Which of 10 crystals of four elements has a shear modulus of 38.1 GPa, within 0.5 GPa? We answer this by calculating one candidate at a time with Stillinger-Weber in LAMMPS.

We begin from values obtained in earlier calculations. The volume per atom of each candidate is shown below.

| candidate | structure | volume per atom (Å³) |
|---|---|---|
| Zn3CdSe2S2 | Fmm2 | 22.56 |
| Cd5HgSe3S3 | P3m1 | 26.30 |
| Zn4CdSe4S | R3m | 23.12 |
| Cd4TeSeS2 | Cm | 27.66 |
| Zn5CdTe5S | P3m1 | 27.57 |
| Cd2HgSe2S | I-4m2 | 26.86 |
| Zn2CdHg7Te10 | P1 | 32.58 |
| Zn2Cd2SeS3 | Pmm2 | 22.93 |
| Cd6TeSe2S3 | Cm | 27.16 |
| ZnCd3SeS3 | Cm | 24.23 |

Among crystals of four elements, a larger volume per atom mostly goes with a lower shear modulus, as earlier results show. We use this to choose which candidate to calculate.

The first calculation, for Cd5HgSe3S3, gives 33.1 GPa.

The result is below the target. We therefore choose a candidate with a smaller volume per atom, namely ZnCd3SeS3 (24.23 Å³), and obtain 38.2 GPa.

This value matches the target of 38.1 GPa, so the crystal is the one sought, and we stop here.